### Tuning the band gap of PtSnSe2S2 (single layer) by biaxial strain in its plane

The task is to find the biaxial strain in its plane at which PtSnSe2S2 (single layer) has a band gap of 1.65 eV, within 0.02 eV. The runs use GLLB-SC in GPAW 26.7.0. The crystal structures were relaxed beforehand with a different method, PBE. The calculations can be done at -1.2, 0, +1.2 and +2.4 % and at no other setting.

The first run is at 0 %. It gives 1.58 eV. Too low. A single run cannot tell which way to go. The next run is at -1.2 %: 1.47 eV. A straight line through the last two runs reaches the target at about +0.8 %. The nearest available setting is +1.2 %. It gives 1.69 eV. No setting meets the tolerance. 0 % and +1.2 % are neighbouring settings. The target 1.65 eV lies between their results, but neither result is close enough. The closer one is +1.2 %, with 1.69 eV. A straight line between the two results reaches the target at about +0.8 %.